Target mean nearest-neighbour distance for Mo (bcc): search over share of Mo replaced by Au

We search for the share of Mo replaced by Au that brings the mean nearest-neighbour distance of Mo (bcc) to 2.7753 Å, allowing 0.0050 Å, using EAM in LAMMPS 22 Jul 2025. The setting can take the values 0, 25, 50, 75 and 100 %, and runs at intermediate settings are not possible.

The first run, at 75 %, gives 2.8153 Å. Too high, but a single run does not tell us the direction. At 25 % the result is 2.7734 Å. That meets the target of 2.7753 Å within the tolerance. The search ends after two runs.